Calculations with PBEsol in VASP 6.6.1 are used to find a pressure for NiPtSi (P6_3/mmc). At that setting, the change in volume per atom should equal −3.65 % within 0.10 %. The choice of setting is limited. A run can be made at 2.5, 5, 7.5 and 10 GPa only.

At 7.5 GPa, the starting point, the value is −2.86 %.

The result lies too high. A single run cannot tell us the direction. A second run at 5 GPa gives −1.97 %.

A straight line through the last two runs reaches the target at about 9.7 GPa. The nearest available setting is 10 GPa. It gives −3.71 %.

This lies within the tolerance of the target, so the search ends.